Finding the strain along [010] under uniaxial stress at which HfGe3O8 (Immm) reached the volume per atom we wanted

We used GPAW with PBEsol to work out which strain along [010] under uniaxial stress gave HfGe3O8 (Immm) a volume per atom of 10.37 Å³, allowing 0.01 Å³ either way. Only the settings -1.5, -0.75, 0, +0.75 and +1.5 % are admissible for the calculations.

We opened with a run at -1.5 %. It returned 10.22 Å³.

At this point the value was too low. We knew that stretching a crystal usually gives it more volume, so we moved to -0.75 %, which gave 10.27 Å³.

Joining the last two results with a straight line pointed to about +0.75 % for the target. The run at +0.75 %, the nearest available setting, gave 10.37 Å³.

That landed within the tolerance, which ended the search.